Adjusting the biaxial strain in the (0001) plane until Sb2TeSe2 (R-3m) has the required in-plane stress

I looked for the biaxial strain in the (0001) plane at which the in-plane stress of Sb2TeSe2 (R-3m) hits 0.87 GPa (tolerance 0.20 GPa), using PBE+D3(BJ) in VASP 6.6.1. Runs are only available at -2, -1, +1 and +2 %.

Starting at +2 %: 1.53 GPa. So far the result is too high. Because more stretching needs more tensile stress, the setting moves to +1 %, which gives 0.80 GPa. That meets the target of 0.87 GPa within the tolerance, so no further runs are needed.